# Which of the crystals of space group R-3m has the wanted effective hole mass

Which of 8 crystals of space group R-3m has an effective hole mass of 0.97 mₑ, within 0.03 mₑ? To find out, I calculated the effective hole mass for one candidate at a time. I used r2SCAN+D3(BJ)-ATM in the unnamed plane-wave code. Earlier calculations give the band gap for every candidate. We collect them in the following table.

```
candidate	band gap (eV)
ScBN2	0.52
Ga4C3	0.55
Na3AuI4	1.86
MgCl2	6.45
CaCl2	5.78
ZrSn3S8	0.97
AlGaAu2O4	0.55
LiAg3O2	1.18
```

Among crystals of space group R-3m, a larger band gap mostly goes with a larger effective hole mass. This is known from earlier results. It helps us choose the next candidate. The search begins with ScBN2. Its effective hole mass is 0.50 mₑ. Since the value is too low, the search moves to a larger band gap. The next candidate is Na3AuI4, with 1.86 eV. It gives 0.97 mₑ. The target of 0.97 mₑ is met within the tolerance. The search over crystals took two runs.